To find the biaxial strain in the (100) plane at which the density of BiI (C2/m) comes to 7.080 g/cm³ within 0.009 g/cm³, we ran PBE+D3(BJ) calculations in GPAW 26.7.0. The possible settings were 0, +0.8, +1.6 and +2.4 %, and runs were restricted to these.

At +0.8 %, the first calculation gave 7.016 g/cm³. Because stretching a crystal usually lowers its density and the last result was too low, the next setting followed directly: 0 %. Its run gave 7.077 g/cm³. This was close enough to 7.080 g/cm³, which ended the search after two runs.